The aim here is to find the share of Ti replaced by Hf at which TiO2 (P4_2/mnm) has a lattice parameter c of 3.22 Å, within 0.01 Å. The calculations use CHGNet 0.3.0 in the chgnet package. We only have calculations at 0, 25, 50, 75 and 100 %, so those are the settings to choose from.

We start at 50 %, which gives 3.10 Å. That is too low, and one run doesn't show which way to go, so a second run follows at 25 %. It gives 3.04 Å. From the last two runs, a linear estimate gives roughly 100 %. The next run is at 100 %, the nearest available, and gives 3.22 Å. That counts as a match for the target, and the search ends here after three runs.